I want the volume per atom of SnGeSiC (Pmm2) to come to 16.81 Å³, within 0.10 Å³, and I search for the pressure that achieves this with r2SCAN calculations in GPAW. For this exercise, runs are possible at 0, 4, 8, 12 and 16 GPa only.

I start at 0 GPa and get 17.97 Å³. The current result is too high. I use the fact that pressure lowers the volume per atom to choose the side, and run 4 GPa. The result is 17.31 Å³. I fit a straight line to the last two runs and read off about 7.0 GPa. The run at 8 GPa, the nearest available setting, gives 16.77 Å³. That is within the tolerance, which ends the search.

Here are all of these runs in one table, in the order I carried them out.

\begin{tabular}{lr}
\hline
pressure (GPa) & volume per atom (Å³) \\
\hline
0 & 17.97 \\
4 & 17.31 \\
8 & 16.77 \\
\hline
\end{tabular}